The question was what biaxial strain in the (11-20) plane brings the density of Y2O3 (P-3m1) to 5.39 g/cm³, give or take 0.01 g/cm³. I searched for the answer with MS2 in VASP. Runs are possible only at 0, +1, +2 and +3 %.

Starting at 0 %, I got a value of 5.57 g/cm³. The last result was too high, and since stretching a crystal usually lowers its density, +1 % was the sensible next setting. That run gave 5.51 g/cm³. Following a straight line through the last two results, I expected the target near +3.0 %. So I tried +3 %, the nearest setting, and got 5.40 g/cm³. Close enough to the target, so I stopped here.